Locating a crystal of a given minimum direct gap among crystals that contain zinc

We ask which of 11 crystals that contain zinc has a minimum direct gap of 1.1 eV, within 0.1 eV, and calculate the minimum direct gap one candidate at a time with LDA in CP2K 2026.2. The structures come from a prior relaxation with PBE.

We start from the mean atomic mass, which the table gives for each candidate.

```
candidate  structure  mean atomic mass (u)
MgZn4Se4S        R3m                  63.4
Zn4GaInO7   P6_3/mmc                  42.9
Zn4CdGeO6         Cm                  45.2
CaZn4CdO6         Cm                  42.5
ScZnInO4         R3m                  41.3
ZnCd5Se6          R3                  91.8
MgZnF4       P-42_1m                  27.6
ScZn4InO7   P6_3/mmc                  41.0
ZnIn2Se4         I-4                  87.3
MgZn2CdO4         Cm                  41.4
ZnSO4           Pnma                  26.9
```

Earlier work on crystals that contain zinc shows the minimum direct gap mostly falling as the mean atomic mass rises, so candidates with a higher mean atomic mass are expected to have a smaller minimum direct gap.

The first candidate is ScZnInO4, and its minimum direct gap comes out as 1.6 eV. Too high. The next candidate, Zn4CdGeO6, has a higher mean atomic mass (45.2 u) and yields 1.3 eV. Since the value lies above the target, we choose a higher mean atomic mass and calculate ZnIn2Se4 (87.3 u), which gives 0.8 eV. From a linear estimate, the target lies at a mean atomic mass of about 62.0 u. Among the candidates left, MgZn4Se4S is closest with 63.4 u, giving 1.1 eV. This crystal meets 1.1 eV, and the search concludes.